## Reaching a target density in B13C2 (R-3m) by varying the biaxial strain in the (10-10) plane

The question: at which biaxial strain in the (10-10) plane does the density of B13C2 (R-3m) reach 2.488 g/cm³, within 0.006 g/cm³? Calculations with PBE in GPAW 26.7.0 answer it. Only the settings -1.5, -0.75, 0, +0.75 and +1.5 % are open to us.

The first run, at +0.75 %, gives 2.414 g/cm³.

So far the value is too low. We know that stretching a crystal usually lowers its density. The search therefore moves to -0.75 %. The result is 2.474 g/cm³.

The value moved toward the target but did not reach it. We continue to -1.5 %, which gives 2.504 g/cm³.

The target of 2.488 g/cm³ is bracketed by -1.5 % and -0.75 %. There is no setting between these two. Neither result is within the tolerance. We report -0.75 % as closest, with 2.474 g/cm³. A straight line between the two results hits the target at roughly -1.10 %.